The target is an effective hole mass of 0.460 mₑ for CdPbO2 (P4mm), within 0.008 mₑ, and the variable to adjust is the pressure. Each run was a calculation with GLLB-SC in GPAW. All structures had first been relaxed with rev-vdW-DF2, and these relaxed structures were then used for the calculations. For this part of the report, the only settings that could be modelled were 1.5, 3, 4.5 and 6 GPa.

Starting at 3 GPa gives a value of 0.533 mₑ. This is too high. One result is not enough to tell which way to move, so a second run was done at 4.5 GPa, and it gives 0.514 mₑ. This is closer but still short of the target, so I moved further in the same direction to 6 GPa, which gives 0.455 mₑ. The result is within the tolerance of the target, so the search finished after three runs. An interpolation between the runs suggests that exactly 0.460 mₑ corresponds to about 5.87 GPa.